### Searching among crystals that contain zinc for a target Grüneisen parameter

Which of 10 crystals that contain zinc has a Grüneisen parameter of 1.373, to within 0.040? To answer this, the Grüneisen parameter is calculated with PBEsol in VASP for one candidate at a time. Previous calculations supply the following values of the Debye temperature for the candidates.

| candidate | structure | elastic Debye temperature (K) |
|---|---|---|
| KZnP | P6_3/mmc | 349 |
| NbZn3 | Cu3Au type | 426 |
| ZnCdTeSe | Pmm2 | 201 |
| Zn2TeSe | P-4m2 | 241 |
| Li4Zn3CdAs4 | P-43m | 360 |
| ZnGa2Te4 | I-4 | 207 |
| ZnGeO3 | R-3 | 468 |
| MgZnTe2 | P-4m2 | 198 |
| CaZn2P2 | P-3m1 | 425 |
| ZnCd2HgS4 | P-4m2 | 223 |

Among crystals that contain zinc, a higher Debye temperature has in earlier results mostly gone together with a larger Grüneisen parameter. The search draws on this tendency. For ZnGa2Te4, the first candidate, the calculation yields 0.678. Since the value falls short of the target, the next candidate should have a higher Debye temperature. The choice falls on Li4Zn3CdAs4 (360 K), which gives 1.343. The search thus concludes with Li4Zn3CdAs4, whose value of 1.343 meets the target.